**A search by minimum direct gap among crystals that contain tin**

Which of these 11 crystals that contain tin has a minimum direct gap of 0.55 eV, within 0.08 eV? Each candidate is calculated in turn, with optB88-vdW in SIESTA. The atomic positions and cells were relaxed with PBE before this step. The mean atomic mass is known for all of them. It is listed below.

| candidate | structure | mean atomic mass (u) |
|---|---|---|
| Si2SnC3 | P3m1 | 35.15 |
| Si2GeSnO8 | Cmmm | 31.29 |
| Si5SnC6 | P3m1 | 27.60 |
| CaSnB2O6 | R-3 | 27.64 |
| SrSn2PbO6 | I4mm | 62.82 |
| Si3GeSnPbN8 | Pm | 42.49 |
| BaAg2SnSe4 | I222 | 98.46 |
| ZrSnSe2S2 | C2 | 72.00 |
| Ba3Ti2SnO9 | P4/mmm | 51.36 |
| Ba2ZrSnO6 | P4/mmm | 58.06 |
| GeSn4Te4S | R3m | 108.99 |

In crystals that contain tin, the minimum direct gap is mostly smaller where the mean atomic mass is higher. Earlier results show this, and we use it to choose.

The search begins with Si5SnC6, whose minimum direct gap is 2.67 eV. The last result is too high. So a crystal with a higher mean atomic mass is next: ZrSnSe2S2, with 72.00 u. It gives 0.97 eV. The result is above the target. So the next pick is BaAg2SnSe4, with a higher mean atomic mass of 98.46 u. It gives 0.55 eV. This is the crystal that was sought.